## Screening crystals of two elements for a set value of Debye temperature

Goal: find which of 10 crystals of two elements has a Debye temperature of 112.63 K, within 20.00 K. Candidates are calculated one at a time with SevenNet-0 in SevenNet. The volume per atom of each candidate is known from earlier calculations:

```
candidate	volume per atom (Å³)
In2Au (antifluorite)	24.95
Cu2Ge (antifluorite)	15.16
GeC7 (P-43m)	6.75
YBi2 (Cmce)	30.70
Mg2Ag (I4/mmm)	19.84
ScCd (CsCl type)	22.30
NiRu2 (P-3m1)	12.99
ScAl2 (cubic Laves)	18.20
MnCo3 (Cu3Au type)	10.52
GaN (zinc blende)	11.74
```

In earlier results for crystals of two elements, the Debye temperature is mostly lower where the volume per atom is larger. This is used to pick candidates. The first calculation, for NiRu2, gives 256.82 K. Too high. We move to a larger volume per atom and take Cu2Ge (15.16 Å³), which gives 168.38 K. A straight line through the last two results meets the target at a volume per atom of about 16.53 Å³, so we calculate ScAl2, the nearest remaining at 18.20 Å³, and get 415.87 K. ScAl2 goes against the expected trend and lands further from the target, so more than volume per atom matters here. The search continues. Since the value is too high, we pick In2Au, whose volume per atom is larger at 24.95 Å³. The result is 110.09 K. This crystal is therefore the one looked for. Search complete after four runs.